We ask at which strain along [11-20] under uniaxial stress the volume per atom of Ga3In5Se8 (P3m1) reaches 28.37 Å³, within 0.02 Å³. rev-vdW-DF2 calculations in VASP 6.6.1 answer this. Calculations are available only at -1, 0, +1 and +2 %.

We start at 0 %. This gives 28.09 Å³. The value so far is too low. Since stretching a crystal usually gives it more volume, the next run uses +1 %. It gives 28.23 Å³. A linear estimate from the last two runs gives about +2.0 %. We run at +2 %, the closest setting, and obtain 28.36 Å³. The result lies within the tolerance. The search ends after three runs.

The following table gives every run in sequence.

| strain (%) | volume per atom (Å³) |
|---|---|
| 0 | 28.09 |
| 1 | 28.23 |
| 2 | 28.36 |